We have 14 crystals of space group P6/mmm that contain oxygen. We look for one with a volume per atom of 7.312 Å³, within 1.000 Å³. Each candidate is calculated separately with PBE, using the unnamed plane-wave code.

We start from the mean atomic mass, which is known for all candidates:

```
candidate,mean atomic mass (u)
GdY2O2,73
BiSb2O2,97
In3O,90
LuPdO2,78
Be2SO3,16
Cu3O2,45
Ca2SnO3,41
SrAl3O2,33
Zn4BeO,48
MgZn4O,50
Sn4Bi2O,130
MgZr2O2,48
Sr2NbO2,60
B5O,12
```

Earlier results for crystals of space group P6/mmm that contain oxygen show that those with a higher mean atomic mass mostly have a larger volume per atom. We use this to choose the next candidate.

We start with Sr2NbO2. The result is 39.975 Å³. We are too high. A crystal with a lower mean atomic mass should help. B5O has 12 u and gives 7.134 Å³. So this is the crystal we wanted. The search took two runs.